### Which of the films that contain zirconium has the wanted density of states near the Fermi level

Which of 16 films that contain zirconium has a density of states near the Fermi level of 1.225 states/eV per atom, within 0.040 states/eV per atom? The density of states near the Fermi level is calculated with r2SCAN in the unnamed plane-wave code, one candidate at a time.

The table below lists the mean nearest-neighbour distance of each candidate, taken from earlier calculations.

```
candidate          crystal structure                     film  mean nearest-neighbour distance (Å)
Zr3MnCo2B3C3(100)                  –  10 Å, Mn at the surface                                 1.81
Zr2TaN3(10-10)                     –   8 Å, Ta at the surface                                 2.19
ZrNbN2(11-20)                  P-6m2                    7.7 Å                                 2.12
ZrTi2O(100)                     Cmmm                   11.7 Å                                 2.14
Zr2AlC(10-10)               P6_3/mmc                    8.5 Å                                 2.39
Zr3Hf4TiSi8(001)                   –  12 Å, Ti at the surface                                 2.54
ZrTa2N3(10-10)                 P-62m                    4.6 Å                                 1.99
Th3ZrSi2Ge2(010)                   –  12 Å, Zr at the surface                                 2.80
Zr2HfN3(10-10)                     –   8 Å, Hf at the surface                                 2.22
ZrTa2C3(10-10)                 P-3m1                    8.3 Å                                 2.08
Zr2Ni(101)                    I4/mcm                    4.0 Å                                 2.49
ZrHfN(100)                      Cmmm                   11.2 Å                                 2.22
ZrTiSi2Ge2(110)                 F222                    4.4 Å                                 2.55
ZrB2(10-11)                   P6/mmm                    8.6 Å                                 2.01
ZrHfSn(10-10)                  P-62m                   13.3 Å                                 2.91
Zr2Ag(001)                         –  12 Å, Zr at the surface                                 3.00
```

Earlier results for films that contain zirconium show that those with a larger mean nearest-neighbour distance mostly have a higher density of states near the Fermi level, and this guides the choice. Zr2TaN3(10-10) is the first candidate. Its density of states near the Fermi level is 0.241 states/eV per atom. Too low. Next comes Zr2Ag(001), whose mean nearest-neighbour distance is larger at 3.00 Å, and it gives 1.232 states/eV per atom. With the target of 1.225 states/eV per atom met within the tolerance, this crystal is the one that was looked for.